## Tuning the volume per atom of Sr2ZrTiO6 (Amm2) through the pressure

The aim of this part of the work was to locate the pressure for which the volume per atom of Sr2ZrTiO6 (Amm2) equals 12.529 Å³ within a tolerance of 0.030 Å³. The calculations were carried out with PBEsol in VASP 6.6.1. Since runs are possible only at 0, 2, 4, 6 and 8 GPa, the answer is restricted to these values.

The first calculation, at 0 GPa, gives 13.176 Å³. It is known that pressure lowers the volume per atom. As the current result was too high, this pointed to 4 GPa as the next setting, and the run there gave 12.831 Å³. A straight line through the last two results reaches the target at about 7.5 GPa. The nearest available setting is 8 GPa, which gives 12.537 Å³. The result is thus within the tolerance, and the search concluded after three runs in total.